Here's the question. At what biaxial strain in the (0001) plane does the volume per atom of In2Se2S (P-3m1) reach 23.63 Å³, within 0.05 Å³? We answer it with LDA calculations in CP2K 2026.2. The choices are -2, -1, 0, +1 and +2 %. Those are the only settings we can run.

Let's begin at +2 %. We get 24.32 Å³. The last value was too high. We know stretching a crystal usually gives it more volume. That tells us the side to search. +1 % is next, and it gives 24.05 Å³.

Draw a straight line through the last two runs. It hits the target at about -0.6 %. The nearest setting we can use is -1 %. There we get 23.63 Å³. That is within the tolerance. We stop here.